Which pressure gives the wanted lattice parameter c for LiPN2 (I-42d)

Target: a lattice parameter c of 7.19 Å for LiPN2 (I-42d), within 0.01 Å. The setting to vary is the pressure. All runs use r2SCAN in VASP. The search is limited to 0, 5, 10, 15 and 20 GPa. Runs cannot be made at any other setting.

The opening run uses 0 GPa. It yields 7.24 Å. So far the result is too high. Since pressure usually shortens the lattice parameters, the search moves to 10 GPa. That run gives 7.14 Å. A linear estimate from the last two runs points to about 5.0 GPa. The closest setting that can be used is 5 GPa. The result there is 7.19 Å. The target is met. The search ends here, after three runs.